**Transverse speed of sound across crystals that contain cadmium: locating a target value**

To find a crystal with a transverse speed of sound of 1.82 km/s within 0.04 km/s among 10 crystals that contain cadmium, candidates are calculated one after another with PET-MAD-S 1.6 in UPET.

The following table collects the volume per atom of each candidate from earlier calculations.

<table>
<tr><th>candidate</th><th>structure</th><th>volume per atom (Å³)</th></tr>
<tr><td>MgCd2C3N6</td><td>C2/m</td><td>12.38</td></tr>
<tr><td>Zn2Cd2TeSe2S</td><td>P3m1</td><td>26.21</td></tr>
<tr><td>Ba4CdHgSn2</td><td>R-3m</td><td>37.70</td></tr>
<tr><td>Cd3Pd</td><td>Cu3Au type</td><td>18.64</td></tr>
<tr><td>Mg3CdHgSe5</td><td>Imm2</td><td>27.49</td></tr>
<tr><td>Cd2PbSe3</td><td>P-3m1</td><td>24.97</td></tr>
<tr><td>Cd5Te4Se</td><td>I-4</td><td>33.88</td></tr>
<tr><td>Cd3Sn2PbS6</td><td>Pm</td><td>22.93</td></tr>
<tr><td>MgZn2Cd3S6</td><td>P3m1</td><td>22.93</td></tr>
<tr><td>CaCdF4</td><td>Pmmn</td><td>13.22</td></tr>
</table>

Among crystals that contain cadmium, a larger volume per atom mostly goes with a lower transverse speed of sound, according to earlier results. The search uses this trend to pick the next candidate.

Calculation starts with MgCd2C3N6, whose transverse speed of sound comes out at 2.78 km/s.

With the result above the target, the search moves to a larger volume per atom and takes Mg3CdHgSe5 (27.49 Å³), which gives 1.87 km/s.

The value is too high, which points to a larger volume per atom. The next candidate, Cd5Te4Se at 33.88 Å³, gives 1.52 km/s.

At this point the search is closed without a result. Its guiding rule and the values obtained so far require volume per atom between 27.49 Å³ and 33.88 Å³. The untried candidates all lie outside this window. The nearest computed value was Mg3CdHgSe5's, at 1.87 km/s.